# Share of Al replaced by Y needed for a given mean nearest-neighbour distance of Al2O3 (R-3c)

For Al2O3 (R-3c), the share of Al replaced by Y is adjusted until the mean nearest-neighbour distance comes to 2.060 Å, within 0.020 Å. The mean nearest-neighbour distance is calculated with MACE-MPA-0 in MACE 0.3.16. Runs are available only at 0, 25, 50, 75 and 100 %.

Run one is at 100 % and gives 2.252 Å. The starting setting was the most extreme one available. Its value exceeded the target. Settings on the far side do not exist, so the search moved the other way. With 75 %, the value is 2.054 Å. The target of 2.060 Å is reached within the tolerance. The search ends here after two runs. An exact value of 2.060 Å would lie at about 75.8 %, by interpolation between the runs.